### A target density of states near the Fermi level among crystals that contain titanium

Search among 11 crystals that contain titanium for a density of states near the Fermi level of 0.379 states/eV per atom, within 0.030 states/eV per atom. Each candidate is calculated separately with TPSS, using Quantum ESPRESSO 7.5. The structures used here are those relaxed with r2SCAN.

The candidates, with their known mean atomic mass:

| candidate | structure | mean atomic mass (u) |
|---|---|---|
| Ti2RuSi2 | P4/mbm | 50.6 |
| Ti2TaW3 | P3m1 | 138.0 |
| TiCo3Ru3Mo | P4mm | 78.0 |
| TiTaNb2Cu4 | P4mm | 83.6 |
| Ti2Si | P-62m | 41.3 |
| TiS | WC type | 40.0 |
| ZrTi2MoSi4 | C2/m | 49.4 |
| ZrTi2N3 | I4/mmm | 38.2 |
| TiAu | P4/nmm | 122.4 |
| TiH2 | I4/mmm | 16.6 |
| TiMoCN | P3m1 | 42.5 |

Among crystals that contain titanium, a higher mean atomic mass has mostly gone with a higher density of states near the Fermi level in earlier results. The search uses this as a guide.

For Ti2RuSi2, the first candidate, the calculated density of states near the Fermi level is 0.595 states/eV per atom.

Since the value exceeds the target, we move to a lower mean atomic mass and take TiH2, whose mean atomic mass is 16.6 u. The result is 0.375 states/eV per atom.

This is the crystal that was looked for. The search took two runs.